## Search among films that contain aluminium for a target ionisation energy

The search covers 9 films that contain aluminium. Ionisation energy is calculated successively with PBE+D3(BJ) in CP2K until a value within 0.1 eV of 1.7 eV is found. The calculations use structures previously relaxed with LDA.

The table lists the band gap of every candidate, taken from earlier calculations.

| candidate | crystal structure | film | band gap (eV) |
|---|---|---|---|
| Al2O3(0001) | – | 9 Å, Al at the surface | 4.952 |
| La2AlGaO6(11-20) | R-3 | 10.8 Å | 3.433 |
| LuAl3O6(0001) | – | 9 Å, Lu at the surface | 1.206 |
| GaAlAs2(010) | Cm | 4.0 Å | 1.933 |
| Al4C3(11-20) | R-3m | 6.6 Å | 1.414 |
| Al3InO6(0001) | – | 9 Å, In at the surface | 1.994 |
| Al3GaSbAs3(010) | Cm | 4.1 Å | 1.685 |
| Al3GaO6(0001) | – | 9 Å, Ga at the surface | 4.028 |
| AlN(110) | zinc blende | 9.2 Å | 2.789 |

Trend used for selection, valid for films that contain aluminium: a larger band gap usually goes with a higher ionisation energy, according to earlier results.

Candidate 1: Al3InO6(0001), result 4.3 eV.

Too high. Next candidate with a smaller band gap: Al4C3(11-20) (1.414 eV), result 4.6 eV.

For Al4C3(11-20), the deviation from the target increased despite the trend in band gap. The rule of thumb does not hold in every case. Since the value is above the target, LuAl3O6(0001) is chosen for its smaller band gap (1.206 eV). Result: 1.8 eV.

This crystal fits the search, which ends after three runs.